The task is to find the biaxial strain in the (001) plane at which the maximum atomic spin moment of BaCrO2 (P4/mmm) reaches 2.586 μB, within 0.020 μB. PBE calculations in GPAW 26.7.0 provide the answer. We can run calculations only at -3, -2, -1 and 0 %.

The search begins at 0 %, which gives 2.821 μB.

The search opens at the extreme end of the range, and the result there is too high. That leaves settings on one side only. We run -1 % next and obtain 2.771 μB.

The step helps but does not reach the target. The next run, at -2 %, gives 2.653 μB.

From the last two runs, a linear estimate gives about -2.6 %. The closest setting is -3 %, and it gives 2.541 μB.

The available settings do not include one that hits the target. Settings -3 % and -2 % are adjacent and their results enclose 2.586 μB, but both miss the tolerance. Setting -3 % gives the closer value, 2.541 μB. A straight line through the two results crosses the target at about -2.6 %.

For reference, the table lists each run described above in order of execution.

```
strain (%)  max. spin moment of an atom (μB)
0                                      2.821
-1                                     2.771
-2                                     2.653
-3                                     2.541
```